Using PBEsol in GPAW, we calculate the volume per atom of HfSnPb2O6 (I4mm) at several values of the pressure until it reaches 13.71 Å³, within 0.02 Å³. Calculations are available only at 0, 2, 4 and 6 GPa, so the answer has to be chosen from among these settings.

The first run, at 0 GPa, gives 13.90 Å³. As the value we have is too high, we use the fact that pressure lowers the volume per atom to decide where to go next. This points to 2 GPa, for which the calculation gives 13.72 Å³. Since this lies within the tolerance of the target value, we stop here, having made two runs in total.